Searching among crystals that contain selenium for a crystal with a given effective electron mass

Problem: which of 8 crystals that contain selenium has an effective electron mass of 0.54 mₑ, within 0.02 mₑ? I calculate the effective electron mass with PBE+D2 in Quantum ESPRESSO 7.5, one candidate at a time. I did not relax the structures again, as this had been done beforehand with PBE+D3(BJ).

The table below shows the minimum direct gap for every candidate, taken from earlier calculations.

| candidate | structure | minimum direct gap (eV) |
|---|---|---|
| ScSbTeSe2 | R3m | 0.62 |
| Al4Se3S | P3m1 | 2.19 |
| Ga4Se3S | P3m1 | 0.93 |
| GaIn3Se3S | P3m1 | 0.47 |
| MoSe2 | P6_3/mmc | 1.46 |
| GaInSe2 | R3m | 0.33 |
| In2SeS | P-3m1 | 0.55 |
| In4Se3S | P3m1 | 0.38 |

In earlier results for crystals that contain selenium, the effective electron mass is mostly larger when the minimum direct gap is larger. This tells me which candidate to try. My first choice is Ga4Se3S, which gives 0.14 mₑ. Since that falls short, I pick Al4Se3S, with the larger minimum direct gap of 2.19 eV. Its result is 0.77 mₑ. Too high. I move to a smaller minimum direct gap and choose MoSe2 (1.46 eV), which gives 0.52 mₑ. This crystal is the answer, and I need no further candidates.